Among 14 crystals that contain oxygen, one with an effective electron mass of 0.60 mₑ is sought, within 0.02 mₑ. The effective electron mass comes from PBEsol runs in VASP, one candidate after the other. From earlier calculations, the band gap is known for every candidate:

```
candidate             band gap (eV)
ZrO2 (P3_121)                 4.696
ScBiO3 (R3c)                  3.070
In4SiO8 (C2/m)                1.163
Ga3InO6 (R3)                  2.097
ScZr2CuO6 (I-42m)             0.585
Zr4HfO10 (I4/mmm)             3.341
Ta2NbTl3B2O12 (Amm2)          1.989
CaHf2PbO6 (Pmm2)              3.250
ScGa3O6 (R32)                 3.358
LiCd5O3F5 (R3m)               0.790
K2Na2Br2O (I4/mmm)            1.137
Ba2CaTi4PbO12 (Fmm2)          2.217
Ba2Bi2O5 (P2_1/c)             1.904
ScGaP2O8 (P-4)                5.021
```

Earlier results for crystals that contain oxygen suggest that a larger band gap usually comes with a larger effective electron mass. The search uses this.

1. Ta2NbTl3B2O12 comes first. Its effective electron mass is 0.67 mₑ.
2. That is too high, so the next candidate has a smaller band gap: Ba2Bi2O5, at 1.904 eV. It gives 0.60 mₑ.

This is the crystal that was looked for, so the search ends.